Protocol: finding a chosen minimum optical phonon frequency within a set of crystals of space group Imm2

The task is to find, among 8 crystals of space group Imm2, one with a minimum optical phonon frequency of 99.4 cm⁻¹ ± 2.0 cm⁻¹. Candidates are calculated one after another with SevenNet-0 in SevenNet.

The table below summarises the bulk modulus for each candidate, taken from earlier calculations.

| candidate | bulk modulus (GPa) |
|---|---|
| TaW3Si7Ge | 192.7 |
| VW3Si7Ge | 200.0 |
| NbW3Si7Ge | 191.0 |
| HfTi2CN2 | 264.2 |
| In5AsP4 | 54.8 |
| Nb2PbS | 138.2 |
| La2GaPd2As | 77.2 |
| Sr2Ca2Sb2O | 38.4 |

The choice of candidates is guided by a trend seen in earlier results for crystals of space group Imm2: where the bulk modulus is higher, the minimum optical phonon frequency is mostly higher as well.

We start with La2GaPd2As. Its minimum optical phonon frequency comes out as 33.2 cm⁻¹. The value is too low, so the search turns to a higher bulk modulus: HfTi2CN2, at 264.2 GPa, gives 127.1 cm⁻¹. Joining the last two results by a straight line gives a bulk modulus of roughly 209.0 GPa for the target. The nearest candidate left is VW3Si7Ge (200.0 GPa), and it gives 75.2 cm⁻¹. The search is concluded at this step. Given the rule that guided it and the values obtained, the bulk modulus sought lies between 200.0 GPa and 264.2 GPa. Among the candidates that have not been tried, there is none in this range. For comparison, the closest result was that of VW3Si7Ge, at 75.2 cm⁻¹, after three runs in total.